### Finding the pressure that gives Cs2TlAuI6 (P4/mmm) a wanted volume per atom

We want to find the pressure at which Cs2TlAuI6 (P4/mmm) attains a volume per atom of 33.6 Å³, to within 0.4 Å³. This is done with a series of calculations using PET-OMAD-S in UPET. The calculations, however, can only be carried out at 0, 2, 4 and 8 GPa, and at no other settings.

The first run, at 0 GPa, gives 41.6 Å³. The result up to this point is too high. It is known that pressure lowers the volume per atom, so the setting has to be shifted accordingly, and with 4 GPa the calculation gives 36.0 Å³. That step was in the right direction but too small, and a run further along at 8 GPa yields 33.3 Å³. The result is close enough to the target value of 33.6 Å³ to fall within the tolerance, and the search is complete after three runs. If we interpolate between the calculated points, the value of exactly 33.6 Å³ corresponds to roughly 7.56 GPa.